### Screening crystals that contain strontium by their density

We want a crystal with a density of 3.21 g/cm³, give or take 0.10 g/cm³, from a set of 12 crystals that contain strontium. Each candidate gets its own PBE+D3(BJ) calculation in CP2K. The mean atomic mass of each candidate is known in advance and listed here.

\begin{tabular}{lrr}
\hline
candidate & structure & mean atomic mass (u) \\
\hline
SrCl2 & fluorite & 53 \\
Sr2Al5Ga3 & P2 & 52 \\
SrSnNCl & R3m & 64 \\
SrGaSnH & P3m1 & 69 \\
Sr2TeO & R-3m & 80 \\
Sr2ZnBi2 & Ibam & 132 \\
Sr4BiSb & Cmmm & 114 \\
Sr2SCl2 & Ibam & 56 \\
BaSrF4 & P4/mmm & 50 \\
Sr4BiSb & Fmm2 & 114 \\
SrGa3 & Cu3Au type & 74 \\
SrH2 & fluorite & 30 \\
\hline
\end{tabular}

For crystals that contain strontium, the mean atomic mass and the density have mostly risen together in earlier results. So we pick candidates with that in mind. We start with SrGaSnH and get 5.29 g/cm³. That is above the target. A crystal with a lower mean atomic mass should help, so SrH2 (30 u) is next, giving 3.00 g/cm³. The value falls short, so we pick BaSrF4, with a higher mean atomic mass of 50 u. Its result is 4.48 g/cm³. The window for the mean atomic mass is 30 u to 50 u, based on the results so far and the rule guiding the search. Checked against the untried candidates, it comes up empty. The nearest value we found was 3.00 g/cm³, for SrH2. The search ends without a match.